My goal was to find, among 10 crystals that contain indium, one whose effective electron mass comes to 0.080 mₑ within 0.009 mₑ. I ran r2SCAN+rVV10 calculations in the unnamed code for one candidate at a time.

Here is the minimum direct gap for each candidate, taken from earlier calculations:

| candidate | structure | minimum direct gap (eV) |
|---|---|---|
| In3As2P | Imm2 | 0.41 |
| GaInSeS2 | Cmc2_1 | 2.07 |
| InS | C2/m | 1.94 |
| In8TeSe6S | P3m1 | 0.68 |
| Al3GaInSb5 | R3m | 0.49 |
| GaInS2 | P6_3mc | 1.48 |
| AlIn6N7 | C2/m | 1.60 |
| GaIn3Se3S | P3m1 | 0.90 |
| GaInSe2 | P6_3mc | 0.92 |
| ScIn2Cu3O6 | C2/m | 1.41 |

For crystals that contain indium, previous results suggest that a larger minimum direct gap tends to mean a larger effective electron mass, and I picked candidates accordingly.

1. The first candidate was InS. Its effective electron mass is 0.310 mₑ.
2. That was too high. I tried GaInSe2 next, with a minimum direct gap of 0.92 eV, which is smaller, and found 0.124 mₑ.
3. The last two points, on a straight line, suggest a minimum direct gap of about 0.68 eV. Among those left, In8TeSe6S is nearest with 0.68 eV. It came out at 0.120 mₑ.
4. Too high. Next I took Al3GaInSb5, whose minimum direct gap is smaller (0.49 eV), and got 0.074 mₑ.

That makes this the crystal I was after, matching 0.080 mₑ closely enough.